This search targets a density of 12.11 g/cm³ (within 0.02 g/cm³) for Pd (hcp) by varying the biaxial strain in the (10-10) plane. All runs use EAM in LAMMPS 22 Jul 2025. Only the settings -2, -1, 0, +1 and +2 % could be computed, so the answer has to be chosen from among them.

A first calculation at 0 % results in 11.92 g/cm³.
At this point my result was too low. It is known that stretching a crystal usually lowers its density, so the next setting I chose was -2 %, and it yielded 12.11 g/cm³.
This is close enough to 12.11 g/cm³ to meet the tolerance, and I stopped there.